A target Young's modulus among crystals that contain indium

Our search covers 10 crystals that contain indium. The target is a Young's modulus of 229.4 GPa with a tolerance of 6.0 GPa. Each step is one calculation with r2SCAN in VASP. For every candidate, the volume per atom is already known from earlier calculations. Here they are.

```
candidate,volume per atom (Å³)
Ba2InOsO6 (Fm-3m),14.05
InBSbN (P3m1),17.40
AlGaInN3 (P6_3mc),12.43
ScInN2 (P-4m2),15.07
In2CdSiAs4 (I-42m),26.19
Mg2InCuS4 (I-42m),21.88
In2CdSe4 (spinel),26.78
InAs (wurtzite),28.49
AlIn4P5 (I-4m2),24.57
In4AsP3 (I-42m),26.40
```

In earlier results for crystals that contain indium, crystals with a larger volume per atom mostly show a lower Young's modulus. The choice of candidate follows this trend. The search opens with AlIn4P5, whose Young's modulus turns out to be 95.8 GPa. The result falls short of the target. So we look for a smaller volume per atom and take AlGaInN3, with 12.43 Å³. Its result is 229.1 GPa. That value is near enough to the target, and we stop here with this crystal.